We want to find the biaxial strain in the (001) plane at which Ga5In2N7 (I-4m2) has a volume per atom of 12.707 Å³, within 0.020 Å³. The runs are done with SevenNet-0+D3(BJ), using SevenNet 0.13.0. We should keep in mind that runs can only be made at the following settings: -1.6, -0.8, 0, +0.8 and +1.6 %.

The first run, at 0 %, gives 12.616 Å³.

The value so far is too low. Since stretching a crystal usually gives it more volume, the next setting should lie on the side this indicates, and so we take +0.8 %, which gives 12.693 Å³. The result is close enough to the target of 12.707 Å³, and no further runs are needed.